Goal: find, among 9 crystals of space group R3m that contain phosphorus, a crystal whose maximum zone-centre phonon frequency without LO shift is within 10.0 cm⁻¹ of 718.7 cm⁻¹. The maximum zone-centre phonon frequency without LO shift of each candidate is calculated separately with PBEsol in Quantum ESPRESSO 7.5. The candidates and their bulk moduli, as obtained in earlier calculations, are as follows.

| candidate | bulk modulus (GPa) |
|---|---|
| GaInP2 | 74.0 |
| InBP2 | 86.1 |
| Cd2PI | 27.7 |
| Al3In2As3P2 | 69.8 |
| GaBP2 | 111.8 |
| BaPH | 35.6 |
| Al3Ga2As3P2 | 76.8 |
| ZnAlPS | 81.8 |
| Al4AsP3 | 83.0 |

Within crystals of space group R3m that contain phosphorus, earlier results link a higher bulk modulus to a higher maximum zone-centre phonon frequency without LO shift in most cases. Candidates are chosen with this in mind. The first candidate is Cd2PI, with a maximum zone-centre phonon frequency without LO shift of 299.3 cm⁻¹. Too low. Next is Al3In2As3P2, whose bulk modulus is higher at 69.8 GPa. Result: 425.1 cm⁻¹. Since the value is below the target, the next candidate has a higher bulk modulus: ZnAlPS at 81.8 GPa, giving 454.2 cm⁻¹. That is too low, so a crystal with a higher bulk modulus comes next: InBP2, with a bulk modulus of 86.1 GPa. It gives 718.9 cm⁻¹. This is the crystal the search was looking for.